At which strain along [010] under uniaxial stress does the minimum direct gap of Si3SnO8 (C2/m) come to 3.473 eV, give or take 0.020 eV? We answer this with PBEsol+D3(BJ) runs in SIESTA. The structures used here were relaxed with PBEsol first. The available settings are limited to -3, -2, -1 and 0 %, and the answer must be sought among these.

At −1 % the first run comes out at 3.249 eV. That falls short, but one run isn't enough to pick a direction. At −3 % we get 3.462 eV. Close enough to 3.473 eV, so we're done.